# Finding the biaxial strain in the (100) plane at which Ta2VC3 (Immm) has the desired mean nearest-neighbour distance

To find the biaxial strain in the (100) plane at which Ta2VC3 (Immm) has a mean nearest-neighbour distance of 2.1376 Å (within 0.0008 Å), I ran LDA calculations in GPAW. Calculations can only be done at -1.5, -0.75, 0, +0.75 and +1.5 %.

Starting at 0 %, the result is 2.1394 Å. So far the value is too high. The next setting follows from the fact that stretching a crystal usually moves its atoms apart, which points to -1.5 %. Its result is 2.1282 Å. The target is bracketed by -1.5 % and 0 %. A run at -0.75 %, in between, gives 2.1374 Å. This is close enough to 2.1376 Å, and the search ends after three runs. Interpolated, the exact target of 2.1376 Å corresponds to about -0.675 %.

Below is each run in turn, in the same order as in the text above.

| strain (%) | mean nearest-neighbour distance (Å) |
|---|---|
| 0 | 2.1394 |
| -1.5 | 2.1282 |
| -0.75 | 2.1374 |